The task is to find, among 12 crystals of space group Pnma, one with a transverse speed of sound of 3.8 km/s within 0.1 km/s. Candidates are calculated one by one with MACE-MPA-0 in MACE.

The following table lists the volume per atom for every candidate, taken from earlier calculations.

\begin{tabular}{lr}
\hline
candidate & volume per atom (Å³) \\
\hline
ZrTaSi & 17.859 \\
CuBiTe2 & 30.567 \\
TlAgS & 25.742 \\
HfNbSi & 17.598 \\
HfTaSi & 17.448 \\
GaSnBO4 & 12.668 \\
LaLuSe3 & 27.564 \\
CaSO3 & 14.286 \\
PdSi & 14.708 \\
Sc2O3 & 10.623 \\
TiTaSi & 16.124 \\
PtSi & 15.178 \\
\hline
\end{tabular}

The search is guided by a trend seen in earlier results for crystals of space group Pnma: where the volume per atom is larger, the transverse speed of sound is mostly lower.

For the first candidate, ZrTaSi, the transverse speed of sound comes out as 3.3 km/s.

The value is too low. With a smaller volume per atom of 14.286 Å³, CaSO3 is next and gives 3.1 km/s.

For CaSO3, the result moved the wrong way. The volume per atom is therefore not the only guide. Since the value lies below the target, Sc2O3 is chosen next for its smaller volume per atom of 10.623 Å³. It yields 3.8 km/s.

This is the crystal that was looked for, and the search stops here.